Here, 13 crystals of space group P3m1 that contain phosphorus are candidates for a formation energy of -0.369 eV/atom, with a tolerance of 0.030 eV/atom. Their formation energies are calculated singly with LDA, run in Quantum ESPRESSO, until one fits. Earlier calculations provide the volume per atom of each candidate, as listed below.

| candidate | volume per atom (Å³) |
|---|---|
| Al4AsP3 | 20.598 |
| AlGaSbP | 23.612 |
| Ga3SbAsP | 23.002 |
| GaInP2 | 22.060 |
| Al3Ga3Sb5P | 26.547 |
| In6As5P | 26.936 |
| Ga2AsP | 20.779 |
| Al2PN | 14.633 |
| In2SbP | 28.864 |
| B3SbAsP | 14.021 |
| GaB2PN2 | 9.438 |
| Al5BPN5 | 10.561 |
| Al3SbAsP | 23.442 |

In crystals of space group P3m1 that contain phosphorus, as earlier calculations show, a larger volume per atom mostly coincides with a higher formation energy. The search takes this tendency as its guide.

The search starts with Ga3SbAsP, which gives -0.227 eV/atom.

With the value above the target, Ga2AsP is chosen for its smaller volume per atom of 20.779 Å³. Its result is -0.352 eV/atom.

With this value close to -0.369 eV/atom, the search has found its crystal after two runs.